## Tuning the band gap of Cd2TeSe (P-4m2) by share of Cd replaced by Zn

This search aimed to find the share of Cd replaced by Zn that brings the band gap of Cd2TeSe (P-4m2) to 0.765 eV, within 0.040 eV. All runs used PBE in the unnamed code. Runs were only possible at 0, 25, 50, 75 and 100 %.

The first run, at 50 %, gave 0.468 eV. Because the value was too low and one run gave no direction, we made a second run at 100 %. It came out at 0.860 eV. The target lay between the results at 50 % and 100 %, so the next run was at 75 %, between the two. It gave 0.655 eV. The search ended without a match. The target of 0.765 eV lay between the results for 75 % and 100 %, which are adjacent settings, yet both missed the tolerance. 100 % came closest at 0.860 eV. Linear interpolation put the target at about 88 %.